### Locating a target mean nearest-neighbour distance for Mg3ZnO4 (P4/mmm) by scanning the strain along [001] under uniaxial stress

For Mg3ZnO4 (P4/mmm), the strain along [001] under uniaxial stress giving a mean nearest-neighbour distance of 2.08 Å within 0.01 Å is sought through PBE calculations in VASP. Within this study, simulations are restricted to -3.6, -2.4, -1.2 and 0 %.

At 0 %, the initial calculation yields 2.12 Å.

Because stretching a crystal usually moves its atoms apart, a result that is too high points to -2.4 % as the next setting. This run gives 2.08 Å. Agreement with the target of 2.08 Å is within the tolerance, which concludes the search after two runs.